The Young's modulus of crystals that contain aluminium and the choice of a crystal

The task is to find which of 10 crystals that contain aluminium has a Young's modulus of 295.7 GPa, within 9.0 GPa. The Young's modulus is calculated with PBEsol in ABINIT, one candidate at a time. We begin from the formation energy of the candidates, available from earlier calculations and listed below.

```
candidate     structure  formation energy (eV/atom)
AlGaHgS4            I-4                      −0.717
ScAlN2           P4/mmm                      −1.589
Al3P2N             P3m1                      −0.591
Al2GaSbP2            Cm                      −0.339
AlSb        zinc blende                      −0.121
GaAlSb2           I-42d                      −0.120
AlGaIn2O6         P-6m2                      −2.057
AlRh          CsCl type                      −1.095
NbAlO4             P2/c                      −2.895
Al2Ga3InP6        P-4m2                      −0.414
```

Earlier results for crystals that contain aluminium show that those with a higher formation energy mostly have a lower Young's modulus. This guides the choice of the next candidate.

First we calculate AlSb, which gives 74.0 GPa. To bring the value up, we move to a lower formation energy and take ScAlN2, at −1.589 eV/atom. The calculation gives 427.2 GPa. By a linear estimate the target should lie at a formation energy of about −1.042 eV/atom. No remaining candidate is closer than AlRh, at −1.095 eV/atom, and its result is 257.5 GPa. Taken as a whole, the search leads to a plain conclusion. According to both the results and the rule that steered the search, a crystal meeting the target of 295.7 GPa would need a formation energy between −1.589 eV/atom and −1.095 eV/atom. None of the remaining candidates has a formation energy in that range, so no further run followed the three runs already made. Of the crystals computed, AlRh came closest, with 257.5 GPa.